# A crystal with a chosen formation energy from among crystals of four elements

Among 10 crystals of four elements, we look for a formation energy of -0.65 eV/atom, allowing 0.09 eV/atom. Candidates are calculated one after another with PBE in VASP 6.6.1.

The table below gives the known mean atomic mass of every candidate.

\begin{tabular}{lrr}
\hline
candidate & structure & mean atomic mass (u) \\
\hline
NbVCrN3 & P-62m & 39.6 \\
Li2IrReO6 & R-3 & 48.8 \\
La3PrFe5Sb8 & Amm2 & 106.5 \\
Ba2CoMoO6 & Fm-3m & 52.6 \\
Mg3HgGe2Se8 & C2 & 75.0 \\
BaNd2MnS5 & I4/mcm & 71.2 \\
Ba2SrHf3O9 & Cmmm & 69.4 \\
Cs4PbTeC & R3m & 125.5 \\
ZrNbSi2O8 & I-4m2 & 30.7 \\
Hf2V2SiGe & P4mm & 93.3 \\
\hline
\end{tabular}

In earlier results for crystals of four elements, candidates with a higher mean atomic mass were mostly those with a higher formation energy. This informs which one we try next.

1. The first candidate is Li2IrReO6, with a formation energy of -1.50 eV/atom.
2. The value is too low, and BaNd2MnS5, having a higher mean atomic mass of 71.2 u, is therefore examined. It gives -2.05 eV/atom.
3. For BaNd2MnS5, the value went the wrong way despite its mean atomic mass, which shows that other factors matter too. The search goes on. Since the value falls short, we try Hf2V2SiGe, whose mean atomic mass is higher at 93.3 u. It gives -0.68 eV/atom.

The search ends here, since this crystal is the one that matches -0.65 eV/atom.